### Biaxial strain in the (0001) plane and the volume per atom of WN (wurtzite)

The task is to find the biaxial strain in the (0001) plane at which WN (wurtzite) has a volume per atom of 11.83 Å³, within 0.02 Å³. The runs use r2SCAN in GPAW. The set of possible settings is fixed. It consists of 0, +1, +2 and +3 %.

A first calculation at 0 % yields 11.67 Å³. Because stretching a crystal usually gives it more volume and the current value is too low, the next setting to try is +1 %. This yields 11.82 Å³. At +1 % the value is 11.82 Å³. The target is met after two runs.